Which of 11 crystals that contain molybdenum has a formation energy of −1.07 eV/atom, within 0.04 eV/atom? To find out, the formation energy is calculated with r2SCAN in GPAW 26.7.0 for one candidate at a time.

As a guide, the following table lists the known mean atomic mass of each candidate.

| candidate | structure | mean atomic mass (u) |
|---|---|---|
| TaAl2W3Mo2 | C2 | 122.3 |
| W3Mo2 | C2/m | 148.7 |
| WMo2N3 | C2/m | 69.6 |
| W3Mo5 | C2 | 128.9 |
| ZrMoS4 | Cmmm | 52.6 |
| V2MoO8 | Cmm2 | 29.6 |
| HfTiMo2Si4 | Pmm2 | 66.3 |
| WMo2 | CdI2 type | 125.2 |
| NbWMoC3 | P3m1 | 68.1 |
| WMo3 | R-3m | 117.9 |
| Mo3C2 | P6_3/mmc | 62.4 |

The search is guided by a trend seen in earlier results for crystals that contain molybdenum, namely that those with a higher mean atomic mass mostly also have a higher formation energy.

Our first calculation is for WMo2, and the result is 0.00 eV/atom.

This is too high, so the next candidate should have a lower mean atomic mass. We take HfTiMo2Si4, with a mean atomic mass of 66.3 u, and obtain −0.30 eV/atom.

Too high. Following the rule of thumb, we move to a lower mean atomic mass and calculate ZrMoS4 (52.6 u), which gives −1.06 eV/atom.

With this value inside the tolerance, the search is complete after three runs, and this crystal is the one sought.